In this example, the strain along [010] under uniaxial stress is sought at which the density of Pb2TeSeO6 (Pm) reaches 7.199 g/cm³, within 0.005 g/cm³. The question is answered by calculations with PBEsol in CP2K. It should be kept in mind that runs are possible at -3, -2, -1 and 0 % and at no other settings.

To begin with, a calculation is made at 0 %. It gives 7.137 g/cm³.

The result obtained so far is too low. This can be corrected by using the fact that stretching a crystal usually lowers its density. On that basis -2 % is chosen, giving 7.200 g/cm³. The result is close enough to the target, 7.199 g/cm³, and no further runs are needed. In total, two runs were made.